The question for Ga3InO6 (R3) is which share of Ga replaced by Al gives a lattice parameter c of 13.872 Å within 0.020 Å. Runs with MACE-MPA-0 in MACE 0.3.16 settle it. We can run the calculation at 0, 33.3, 66.7 and 100 %, but not at any other setting.

Starting from 100 %, the calculation returns 13.467 Å. Run one was made at the edge of the available settings. Its value was too low, which leaves settings on one side only. Setting 66.7 % comes next and gives 13.500 Å.

Since the last step fell short, we go on to 33.3 %, which returns 13.745 Å. The value moved toward the target without reaching it. At 0 %, further on, the result is 13.866 Å. That meets the target of 13.872 Å within the tolerance. The search ends after four runs.